VASP calculations with PBEsol guide the search. The target is a shear modulus of 30.0 GPa for Au (fcc), within 0.6 GPa. We vary the pressure. We restrict the search to the settings we can compute, which are 0, 3, 6 and 12 GPa.

The search starts at 0 GPa, with a result of 23.9 GPa. With the first run placed at the extreme end of the range and its result too low, the search could only move in one direction. 3 GPa was therefore tried next, giving 26.8 GPa. We draw a straight line through the last two results. It hits the target near 6.3 GPa. We run at 6 GPa, the closest setting, and get 29.6 GPa. This lies within the tolerance of the target, so the search ends.